For Nb3WO8 (Cmmm), the biaxial strain in the (010) plane that gives a volume per atom of 11.56 Å³, within 0.04 Å³, is sought with PBEsol calculations in Quantum ESPRESSO. Runs can be made at -2, -1, 0, +1 and +2 % and at no other settings.

The first run, at 0 %, gives 11.49 Å³.

The current value is too low. As stretching a crystal usually gives it more volume, the search steps to +2 % and obtains 11.86 Å³.

The results at 0 % and +2 % bracket the target. At +1 %, between them, the result is 11.67 Å³.

The target of 11.56 Å³ lies between the results for 0 % and +1 %, the two neighbouring settings, and is matched by neither within tolerance, so no setting is found. 0 % is closest, with 11.49 Å³. A linear estimate between them gives about +0.4 %.